Locating a required bulk modulus among crystals that contain barium

Which of these 9 crystals that contain barium reaches a bulk modulus of 86.33 GPa, within 5.00 GPa? Candidates are calculated singly with PBEsol in the unnamed code. Below, mean nearest-neighbour distance for each candidate, taken from earlier calculations.

```
candidate	mean nearest-neighbour distance (Å)
BaTi2PbS6 (P4/mmm)	2.55
BaPb5 (P6/mmm)	3.32
Ba3InO (Pm-3m)	2.93
BaTiSe3 (P4mm)	2.65
BaSnO3 (cubic perovskite)	2.23
BaTiO3 (R3m)	2.06
BaSrTi2O6 (R3m)	2.06
BaTiS3 (cubic perovskite)	2.57
BaTiO3 (cubic perovskite)	2.15
```

Guide: in earlier results for crystals that contain barium, the bulk modulus is mostly lower where the mean nearest-neighbour distance is larger. Calculating BaSnO3 first yields a bulk modulus of 151.30 GPa. To bring the value down, we choose a larger mean nearest-neighbour distance. BaTiSe3 has 2.65 Å and gives 61.93 GPa. The last two results, on a straight line, meet the target at a mean nearest-neighbour distance of about 2.54 Å. Nearest among those left: BaTi2PbS6, 2.55 Å, giving 84.54 GPa. The search ends here: this crystal is the one sought, after three runs.